From a set of 9 films with (100) faces, a crystal with an electron affinity of 1.39 eV, within 0.10 eV, is to be found. For this, HSE06@PBE calculations in GPAW are carried out on one candidate after another. The geometries were not optimized with the present method. They had been relaxed with PBE in advance. For each candidate, the band gap has already been calculated. The values are as follows.

```
candidate,crystal structure,film,band gap (eV)
Al4GaAs2P3(100),Imm2,5.9 Å,1.1
Si3Ge(100),P2/m,"19.2 Å, H-capped",1.3
Si5Ge(100),Imm2,"5.8 Å, H-capped",2.2
NaLiC2(100),Imm2,6.1 Å,4.5
In3AsP2(100),I-4m2,4.3 Å,2.3
LaClO(100),P4/nmm,8.3 Å,6.1
Rb2S3(100),Cmc2_1,7.6 Å,2.7
BaClF(100),P4/nmm,6.6 Å,6.0
GaAlN2(100),Pca2_1,11.0 Å,3.3
```

The choice of the next candidate is guided by earlier results for films with (100) faces, in which a larger band gap is mostly accompanied by a smaller electron affinity.

The search starts with LaClO(100), for which the calculation gives 0.83 eV. This is below the target, so a crystal with a smaller band gap is taken next. The choice is BaClF(100), whose band gap is 6.0 eV, and it gives 1.03 eV. The result lies below the target. Moving to a smaller band gap, the next candidate is NaLiC2(100) (4.5 eV), which gives 1.40 eV. The result matches the target of 1.39 eV within the tolerance, so this crystal is the one sought, found after three runs.